A search is made among 9 films that contain phosphorus for an ionisation energy of 2.84 eV, within 0.03 eV. One candidate at a time is calculated, with PBEsol in VASP.

Values of band gap from earlier calculations are given for each candidate in the table below.

```
candidate         crystal structure    film  band gap (eV)
B3P2N(100)                     Imm2   6.0 Å            0.8
AlGa4As4P(100)                I-4m2   4.0 Å            1.5
BiPO4(001)                     Cmcm  10.8 Å            3.9
Ga2InAs2P(11-20)               P3m1   8.1 Å            1.1
CdGeP2(11-20)                   R3m   4.0 Å            1.3
AlGa2AsP2(010)                   Cm   5.9 Å            0.3
NaLi5P2(11-20)                 P3m1   4.3 Å            0.7
In5Sb2P3(100)                 I-4m2   4.3 Å            1.0
Al3In2P5(100)                  Imm2   8.0 Å            1.4
```

Earlier results for films that contain phosphorus show that those with a larger band gap mostly have a higher ionisation energy. This was used to guide the choice.

For CdGeP2(11-20), taken first, the ionisation energy is 5.64 eV. The result is too high, so a crystal with a smaller band gap is taken next: NaLi5P2(11-20), with 0.7 eV. It gives 2.85 eV. The crystal sought has been found.